This search concerns Al2WMoN4 (P3m1): which strain along [0001] under uniaxial stress brings its transverse strain to 0.6 %, within 0.1 %? Each run is a calculation with SevenNet-0 in SevenNet. Runs may be made at -1.5, -0.75, +0.75 and +1.5 %. No other settings are possible.

At +0.75 %, the first calculation yields -0.3 %.

As a crystal that is stretched in one direction usually shrinks across it, and the present result is too low, the setting -1.5 % lies on the appropriate side. Its run gives 0.6 %.

The target is reached at -1.5 %, where the value is 0.6 %.